### Finding the share of Zn replaced by Mg that gives Zn3CdSeS3 (R3m) a chosen band gap

For Zn3CdSeS3 (R3m), we look for the share of Zn replaced by Mg at which the band gap equals 2.29 eV within 0.04 eV. Each run uses PBEsol in VASP. The setting must come from the list 0, 33.3, 66.7 and 100 %, as these are the only values at which a run is possible.

We begin at 66.7 % and obtain 1.98 eV. Too low a value and only one run leave the direction open. A second calculation at 0 % returns 1.43 eV. The last run lies further from the target than the one before, so we cross to 100 %. It returns 2.30 eV. This lies within the tolerance, and the search ends after three runs. The runs, interpolated, give 2.29 eV exactly at about 99.0 %.